The strain along [001] under uniaxial stress required for a chosen density in Zr3Hf3N4 (Cm)

In this exercise, the strain along [001] under uniaxial stress is varied until the density of Zr3Hf3N4 (Cm) equals 10.111 g/cm³ within 0.010 g/cm³. The values are calculated with PET-OMat-S using UPET. The search is restricted to the settings at which runs can be performed, namely -2, -1, 0, +1 and +2 %.

Starting at +1 %, we obtain 10.012 g/cm³.

As the value found so far is too low and stretching a crystal usually lowers its density, the search continues with −1 %. The result at this setting is 10.114 g/cm³. This lies within the tolerance of the target, and the search ends here after two runs.